The target is a band gap of 0.492 eV for MoTe2 (P6_3/mmc), within 0.004 eV. I varied the pressure and calculated each setting with LDA in SIESTA 5.4.2. At the moment the only settings I can compute are 0, 0.5, 1 and 1.5 GPa.

Starting at 0 GPa, I got 0.552 eV. My first run sat at the very end of the available settings. Its value came out too high. So the search can only move in one direction. I ran 1 GPa next. The result is 0.490 eV. That is within the tolerance, so the search stops here. By interpolation between the runs, 0.492 eV falls at about 0.968 GPa.